**Search among crystals of space group P2/m for a wanted minimum direct gap**

The question was which of 11 crystals of space group P2/m would give a minimum direct gap of 0.57 eV, with a tolerance of 0.04 eV. Candidates were calculated one after the other with LDA in CP2K. We started from the volume per atom of the candidates, which earlier calculations had already provided, as given below.

```
candidate,volume per atom (Å³)
Sc2AlIn3N6,11.22
AlGaCu2O4,10.18
InCuBr4,25.15
ScAgI4,32.85
Si5Ge,19.90
Si3Ge,20.07
GeSnS4,19.98
ScGa2InN4,10.46
ScAlCu2O4,10.92
Y2AlInN4,12.12
AlInCu2O4,11.49
```

For crystals of space group P2/m, earlier results had shown that the volume per atom and the minimum direct gap mostly moved in opposite directions, with a larger volume per atom giving a smaller minimum direct gap. We relied on this when choosing. The calculation for the first candidate, InCuBr4, gave 0.22 eV. That was too low, so a crystal with a smaller volume per atom came next: Si3Ge, whose volume per atom was 20.07 Å³. It gave 0.56 eV. This was the crystal in question, found after two runs.